Adjusting biaxial strain in the plane normal to [001] to set the volume per atom of BP (rock salt)

Target: a volume per atom of 10.56 Å³ (tolerance 0.01 Å³) for BP (rock salt), adjusted through the biaxial strain in the plane normal to [001]. Method: PBE, the unnamed code. The computed settings are restricted to -2.28, 0, +3.75 and +4.24 %.

Starting at 0 %, the calculation gives 10.08 Å³. The value obtained so far is too low, and stretching a crystal usually gives it more volume. The search therefore moved to +4.24 %, where the result is 10.58 Å³. Since the results at 0 % and +4.24 % bracket the target, +3.75 % was chosen next. It gives 10.52 Å³. Neither +3.75 % nor +4.24 %, which are neighbouring settings, gives a result within the tolerance of the target, although the target of 10.56 Å³ lies between their results. The closer of the two is +4.24 %, at 10.58 Å³. The target would be reached at about +4.08 % on a straight line between them.